Here we search 12 crystals of three elements for an effective hole mass of 2.8 mₑ, allowing 0.1 mₑ. The calculations use LAK in VASP and treat one candidate at a time.

The following table gives the band gap for each candidate, as obtained in earlier calculations.

\begin{tabular}{lrr}
\hline
candidate & structure & band gap (eV) \\
\hline
Cs2NaI3 & P-3m1 & 4.03 \\
Zn2TeSe & R3m & 1.17 \\
TiSiO4 & P-42\_1m & 2.12 \\
In3As2P & I-4m2 & 0.57 \\
CsLuSe2 & R-3m & 2.37 \\
HfGeO3 & R3m & 4.09 \\
TiSi2O6 & C2 & 4.80 \\
Sr4Se3S & Pm-3m & 2.93 \\
La2MgO4 & I4/mmm & 2.99 \\
AlIn3P4 & Pm & 1.92 \\
CsSnBr3 & Pnma & 2.89 \\
PbSb2O6 & P-31m & 2.85 \\
\hline
\end{tabular}

Among crystals of three elements, a larger band gap has mostly gone together with a larger effective hole mass in earlier results. This helps us decide which candidate to try next.

The calculation for In3As2P comes first and gives 0.1 mₑ.

We are below the target, and a crystal with a larger band gap comes next: TiSi2O6, at 4.80 eV. Its result is 2.8 mₑ.

That matches the target of 2.8 mₑ, so this is the crystal we wanted, and the search is complete after two runs.